A search among crystals of space group I-42m for a crystal with a given band gap

The band gap of 10 crystals of space group I-42m is to be calculated with HSE06@PBE in GPAW 26.7.0, one candidate at a time, until one meets 2.4 eV within 0.1 eV. Before these calculations, the structures had been relaxed with PBEsol.

The candidates and their known mean atomic mass are listed below.

| candidate | mean atomic mass (u) |
|---|---|
| LiHf2SbO6 | 58.17 |
| In2CdSe4 | 93.99 |
| Ga2CdSe4 | 81.11 |
| Ga4As2PN | 59.21 |
| Al4AsP3 | 34.47 |
| CsLuSn2O6 | 64.13 |
| CsLaSn2O6 | 60.52 |
| SrCaZr2O6 | 40.61 |
| Ga3InP4 | 55.99 |
| Na2CdSnS4 | 50.67 |

Among crystals of space group I-42m, a higher mean atomic mass has mostly gone with a smaller band gap in earlier results, which helped direct the search.

Starting with Ga2CdSe4, the calculated band gap is 1.8 eV. The value falls short of the target, so the next candidate has a lower mean atomic mass. This is CsLaSn2O6, with 60.52 u, and it gives 2.5 eV. The search thus ends with this crystal as the one that was sought.